# Finding the biaxial strain in the (100) plane that gives MgSnPb3S5 (I4mm) a chosen density

The aim is to find the biaxial strain in the (100) plane at which MgSnPb3S5 (I4mm) has a density of 6.47 g/cm³, to within 0.01 g/cm³. Each trial setting is calculated with LDA using CP2K. Runs are available at 0, +1, +2 and +3 % and at no other settings.

The first run, at 0 %, gives 6.64 g/cm³.

The value obtained so far is too high. Since stretching a crystal usually lowers its density, the next run uses +2 %, which gives 6.47 g/cm³. With this result inside the tolerance, we stop after two runs.